The aim is to find the strain along [100] under uniaxial stress that gives Cd2Ge2AsP3 (C2) a transverse strain of -0.264 %, to within 0.060 %. Runs with HSE06 in the unnamed code settle the question. Runs are available only at the following settings: -2, -1, +1 and +2 %.

A first run at -2 % yields 0.607 %. Going to +1 % is the natural next step, because the value is too high and a crystal that is stretched in one direction usually shrinks across it. The run at +1 % gives -0.291 %. This result is close enough to the target of -0.264 %, and the search stops after two runs.